The task is to find the shear strain between [0001] and [1-100] at which the effective electron mass of KNaNb2O6 (R3m) reaches 0.636 mₑ, to within 0.010 mₑ. Calculations with PBEsol in SIESTA 5.4.2 are used to answer it. The geometries used here are those obtained from an earlier relaxation with PBE. Runs are limited to 0, +1.2, +2.4 and +3.6 %, and no intermediate settings are available.

A first calculation at +3.6 % yields 0.614 mₑ. Starting from an extreme setting produced a value that is too low, so every remaining candidate lies on the opposite side. Running +1.2 % next yields 0.751 mₑ.

The results at +1.2 % and +3.6 % straddle the target. A run at +2.4 %, in between, gives 0.670 mₑ. Neither +2.4 % nor +3.6 % gives a result within tolerance, although the target of 0.636 mₑ lies between them and no setting sits between the two. The closer of the pair is +3.6 %, with 0.614 mₑ. Interpolating linearly gives an estimate of about +3.1 %.